Locating a target density for Zr5C2N3 (R-3m) by scanning the biaxial strain in the (0001) plane

The target is a density of 6.95 g/cm³ (within 0.02 g/cm³) for Zr5C2N3 (R-3m). Calculations with SevenNet-l3i5 in SevenNet locate the required biaxial strain in the (0001) plane. We considered exclusively the values -2.4, -1.2, 0, +1.2 and +2.4 %.

A first calculation at 0 % returns 6.86 g/cm³. Because stretching a crystal usually lowers its density, a result that is too low points to -1.2 % as the next setting. This run gives 6.96 g/cm³. Since this matches the target of 6.95 g/cm³ within the tolerance, no further runs are needed. An interpolation between the runs places the exact value of 6.95 g/cm³ near -1.08 %.